Question: at which biaxial strain in the (001) plane does the volume per atom of Ni7Pd (P2/m) reach 11.194 Å³, within 0.030 Å³? Calculations with PBEsol in VASP are used to answer it. Runs are possible only at the following settings: -1.5, 0, +1.5 and +3 %.

At 0 %, the first calculation yields 10.985 Å³. +3 % is chosen next because the value so far is too low and stretching a crystal usually gives it more volume. It gives 11.428 Å³. The last two runs define a straight line that meets the target at about +1.4 %. At +1.5 %, the nearest setting available, the result is 11.206 Å³. That lies within the tolerance, so no further run is needed. Total: three runs.